Among 10 crystals of four elements, the search looks for a minimum direct gap of 4.5 eV, allowing 0.1 eV. Each candidate is calculated separately with r2SCAN in the unnamed code.

Each candidate has a mean nearest-neighbour distance from earlier calculations. These are listed below.

```
candidate   structure  mean nearest-neighbour distance (Å)
ScGaN2O8          P-4                               1.4626
La2ScAl3O9      P-3m1                               2.0100
SrHgPBr          Pmm2                               2.7762
Mg3In2O5F2     I4/mmm                               2.0572
Al3Ga3AsP5       P3m1                               2.3765
Mg2SiSnO6          R3                               1.8769
Mg2ZnCd2S5       Imm2                               2.4399
SrCaCd4As4       C2/m                               2.7906
AlIn2BN4           Cm                               1.7930
TaNbGa2O8          P2                               1.9214
```

The choice of the next candidate follows a trend from earlier results for crystals of four elements: where the mean nearest-neighbour distance is larger, the minimum direct gap is mostly smaller. First, SrCaCd4As4 is calculated. Result: 0.7 eV. The value is too low. The candidate ScGaN2O8 has a smaller mean nearest-neighbour distance, 1.4626 Å, and its result is 4.5 eV. With this result inside the tolerance, the crystal is identified and the search is complete after two runs.